Finding a crystal of the right ionisation energy among films with (010) faces that contain sulfur

Which of the 9 films with (010) faces that contain sulfur has an ionisation energy of 5.51 eV, within 0.02 eV? We calculate the ionisation energy of one candidate after another with PBEsol in GPAW. The geometries were taken from an earlier relaxation with PBE, a method different from the one used here. From earlier calculations, the band gap of each candidate is already known, and the values are listed below.

```
candidate            crystal structure                   film  band gap (eV)
Zn2Cd2Hg2Te3S3(010)                  –  9 Å, S at the surface            0.7
Zn2SeS(010)                     Pmc2_1                  6.8 Å            1.8
ZnHg2Se2S(010)                      Cm                  4.2 Å            1.6
SnS(010)                          Pnma                  8.1 Å            1.0
AlAgSeS(010)                        Cc                 12.5 Å            1.6
Zn2Cd3S5(010)                       Cm                  8.1 Å            1.8
BeCd2Se2S(010)                    Imm2                 12.3 Å            1.3
Zn3Te2S(010)                        Cm                  6.3 Å            1.6
Cd3TeSeS(010)                     Imm2                  6.6 Å            1.2
```

Since earlier results for films with (010) faces that contain sulfur show that a larger band gap mostly comes with a higher ionisation energy, we choose the next candidate with this in mind. For the first candidate, AlAgSeS(010), the calculation gives 5.81 eV. That is too high, so the next candidate should have a smaller band gap: Cd3TeSeS(010), with 1.2 eV, which gives 5.41 eV. On a straight line through the last two points, the target corresponds to a band gap of about 1.3 eV. We therefore take BeCd2Se2S(010), whose band gap of 1.3 eV is the closest left, and obtain 5.52 eV. This crystal satisfies the target of 5.51 eV, which ends the search.